**Which of the crystals of two elements has the wanted maximum atomic spin moment**

Using TPSS in VASP 6.6.1, I went through 14 crystals of two elements one at a time to find one with a maximum atomic spin moment of 2.6 μB, allowing 0.1 μB. Before these runs, the structures had already been relaxed with PBEsol. Earlier calculations had given the density of states near the Fermi level for every candidate, listed below.

```
candidate   structure  DOS within 0.2 eV of the Fermi level (states/eV per atom)
Fe3Pt      Cu3Au type                                                        1.1
MnAu3            Cmmm                                                        0.4
CoCu          WC type                                                        0.8
MnNi3      Cu3Au type                                                        0.9
Co5Cu            P2/m                                                        1.0
NiAg           P4/mmm                                                        1.1
CoAg          WC type                                                        0.7
Ni3Pd            Pmmm                                                        1.5
FeNi           P4/mmm                                                        0.6
CoRh          WC type                                                        1.1
FePd3      Cu3Au type                                                        0.8
MnPt3      Cu3Au type                                                        0.7
FeCo             R-3m                                                        1.0
Fe3Pt2         I4/mmm                                                        0.8
```

For crystals of two elements, a higher density of states near the Fermi level had mostly gone with a smaller maximum atomic spin moment in earlier results. I chose candidates with that in mind.

The search began with MnNi3, for which I got 3.2 μB.

That was too high, so I took a crystal with a higher density of states near the Fermi level next: Fe3Pt, with a density of states near the Fermi level of 1.1 states/eV per atom. It gave 2.6 μB.

With this crystal inside the tolerance, the search was complete after two runs.